We want the lattice parameter c of Cd3TeSeS (Imm2) at 18.5827 Å, within 0.0070 Å, and need the share of Cd replaced by Hg that gets us there. Method: r2SCAN, program: VASP. The available settings are limited to 0, 33.3, 66.7, 83.3 and 100 %, and the answer must be sought among these.

Run 1 at 33.3 % gives 18.4753 Å. Too low so far. To see which direction helps, a second run at 0 %: 18.4227 Å. Wrong way. A run at 66.7 %, on the opposite side, gives 18.5222 Å. The last step helped but didn't reach the target. Next, 100 %, with 18.5863 Å. Close enough to 18.5827 Å, so we're done. By interpolation between runs, 18.5827 Å exactly would sit at about 98.1 %.